# Searching crystals that contain aluminium for a set minimum direct gap

Among 9 crystals that contain aluminium, the aim was a minimum direct gap of 1.6 eV to within 0.1 eV. Each candidate was calculated in turn with PBE in CP2K 2026.2. Before these calculations, the crystal structures were relaxed with LDA.

The table gives the mean atomic mass of each candidate, known in advance.

```
candidate   structure  mean atomic mass (u)
AlGa2As3         P3m1                    65
Al3GaO6            R3                    25
AlGa2Sb3         P3m1                    89
Sc3AlIn2N6       C2/m                    40
Al2CO           P-6m2                    20
Al2Ga3InN6         Cm                    38
AlGa2P3          P3m1                    43
LaAlO3           P3m1                    43
AlGa2N3          P3m1                    35
```

Among crystals that contain aluminium, earlier results had shown that the minimum direct gap was mostly smaller where the mean atomic mass was higher. We used this to pick candidates.

The minimum direct gap of AlGa2Sb3, the first candidate, was 0.3 eV. To bring the value up, we picked AlGa2As3, with a lower mean atomic mass of 65 u, and obtained 0.9 eV. From a straight line through the two latest results, the target lay near a mean atomic mass of 37 u. We took Al2Ga3InN6, at 38 u, and obtained 2.0 eV. The value exceeded the target, so we moved to a higher mean atomic mass and took AlGa2P3 (43 u), which gave 1.6 eV. This was the crystal the search had been looking for, found after four runs.